## Determination of the biaxial strain in the (0001) plane giving a set strain normal to the plane for Ti3Co3Si2Ge (P-62m)

Target: a strain normal to the plane of -1.51 % within 0.20 % for Ti3Co3Si2Ge (P-62m). Variable: biaxial strain in the (0001) plane. Calculations: PBE, GPAW. Given: calculations can be carried out at -1.6, -0.8, +0.8 and +1.6 % and at no intermediate or further setting.

The first run is at -1.6 % and gives 1.53 %. The value is too high. Given that a crystal that is stretched in a plane usually gets thinner across it, the appropriate next setting is -0.8 %. The run with -0.8 % gives 0.77 %. Estimate (straight line, last two runs): +1.60 %. Available setting closest to it: +1.6 %, with -1.55 %. The target is -1.51 %, and this result is within the tolerance. Total: three runs.